Which pressure yields a band gap of 1.923 eV (within 0.008 eV) for SnSeS (P3m1)? We answer with PBE0@PBE calculations in GPAW. All structures were relaxed with PBE+D3(BJ) before these calculations. Only 0, 0.5, 1 and 1.5 GPa are available as settings for the runs.

The first run, at 0 GPa, gives 2.092 eV. We start at the end of the available settings, and the value comes out too high. The remaining settings all lie on one side, so we take 0.5 GPa next and find 2.054 eV. The last step went the right way but not far enough, so we go on to 1.5 GPa. It gives 1.926 eV. With this run the target 1.923 eV is met within the tolerance. The search is complete after three runs.